Which of 10 crystals that contain cobalt has a maximum zone-centre phonon frequency without LO shift of 644.03 cm⁻¹, within 20.00 cm⁻¹? The maximum zone-centre phonon frequency without LO shift is calculated with r2SCAN in the unnamed code, one candidate at a time.

The mean nearest-neighbour distance of every candidate is known from earlier calculations:

<table>
<tr><th>candidate</th><th>mean nearest-neighbour distance (Å)</th></tr>
<tr><td>NbCo6Mo (P-6m2)</td><td>2.46</td></tr>
<tr><td>Co4SiGe3 (R3)</td><td>2.33</td></tr>
<tr><td>CoN (zinc blende)</td><td>1.82</td></tr>
<tr><td>La2MnCoO6 (R-3)</td><td>2.02</td></tr>
<tr><td>Al2In2CoAu (R-3m)</td><td>2.53</td></tr>
<tr><td>Al2CoAg (P4/mmm)</td><td>2.55</td></tr>
<tr><td>MnCo5Pt2 (I4/mmm)</td><td>2.61</td></tr>
<tr><td>Co3Ni2Pt (I4_1/amd)</td><td>2.48</td></tr>
<tr><td>CoSe (NiAs type)</td><td>2.44</td></tr>
<tr><td>ZrCo (CsCl type)</td><td>2.78</td></tr>
</table>

Earlier results for crystals that contain cobalt show that a larger mean nearest-neighbour distance mostly goes with a lower maximum zone-centre phonon frequency without LO shift. This guides the choice. First calculated is ZrCo: 193.57 cm⁻¹. The value falls short of the target, which points to a smaller mean nearest-neighbour distance. La2MnCoO6, with 2.02 Å, gives 635.50 cm⁻¹. This crystal is the one sought, and the search ends.